# Looking through single layers for a set value of electron affinity

We have 12 single layers and want the one whose electron affinity is 3.78 eV, give or take 0.10 eV. Using HSE03 in VASP, we compute the electron affinity candidate by candidate. For the structures, we relied on a prior relaxation with PBEsol. Earlier calculations give us the band gap of every candidate, listed below.

```
candidate    band gap (eV)
WS2                  2.289
Zr2Hf4Se7S5          1.199
SnSe2                1.254
ZrSnS4               0.919
SnBi2Te4             0.899
Sc2Se3               2.004
ZnTe                 1.652
MoTe2                1.522
GeSnS4               1.623
MgZnCl4              6.002
TiCdBr5Cl            2.435
PbO                  3.306
```

Among single layers, a larger band gap mostly goes with a smaller electron affinity, according to earlier results. That helps us pick the next candidate. We begin with MgZnCl4, which gives 2.71 eV. The value is too low. Going to a smaller band gap, the next candidate is PbO at 3.306 eV, giving 1.83 eV. Contrary to the tendency, the result for PbO moves away from the target. Other factors besides the band gap matter, and we go on. Since the result is below the target, we pick ZrSnS4, with a smaller band gap of 0.919 eV. Result: 6.10 eV. By a linear estimate, the target should sit at a band gap near 2.216 eV. So we try WS2, whose band gap of 2.289 eV is closest, and obtain 3.68 eV. This is the crystal we were looking for, found after four runs.